The aim is to find the pressure at which V (bcc) attains an entropy at 298 K of 29.43 J/(K·mol of atoms) (tolerance 0.10 J/(K·mol of atoms)). Calculations with PBEsol in VASP are used to answer this. Results can be obtained at 0, 3, 6 and 12 GPa. Intermediate or additional settings are not available.

Starting at 0 GPa, the value obtained is 30.00 J/(K·mol of atoms). An extreme setting was used for the first run, and the resulting value exceeded the target. The remaining settings all lie on one side of it. Of these, 6 GPa came next and gave 28.92 J/(K·mol of atoms). A linear estimate from the last two results places the target near 3.2 GPa. At 3 GPa, the closest setting available, the value is 29.44 J/(K·mol of atoms). The value is sufficiently close to the target of 29.43 J/(K·mol of atoms), and the search is complete after three runs.